Using PBEsol in VASP, I search for the biaxial strain in the (100) plane that gives K4CuAgP2 (C2/m) a volume per atom of 26.73 Å³, with a tolerance of 0.03 Å³. The available settings are 0, +0.5, +1 and +1.5 %. I cannot run the calculation at any other value.

I start at 0 %, which gives 26.38 Å³. The value so far is too low. Since stretching a crystal usually gives it more volume, I moved to +1 %, which gave 26.72 Å³. The value is within the tolerance, which completes the search in two runs.